Determination of the biaxial strain in the (001) plane that gave CoAgAu2 (Pmm2) the wanted Fermi velocity

Calculations with PBE in GPAW were run to find the biaxial strain in the (001) plane that brought the Fermi velocity of CoAgAu2 (Pmm2) to 2.965 ×10⁵ m/s within 0.003 ×10⁵ m/s. The calculations could be set up at 0, +0.5, +1 and +1.5 % and at no other settings.

A first calculation at +1.5 % returned 2.672 ×10⁵ m/s. Since the first run was already at the limit of the range and gave too low a value, the remaining settings all lay in one direction. +0.5 % was selected next. Result: 2.956 ×10⁵ m/s. The step had not gone far enough. Going on to 0 % gave 2.964 ×10⁵ m/s. This was within the tolerance, and the search ended after three runs.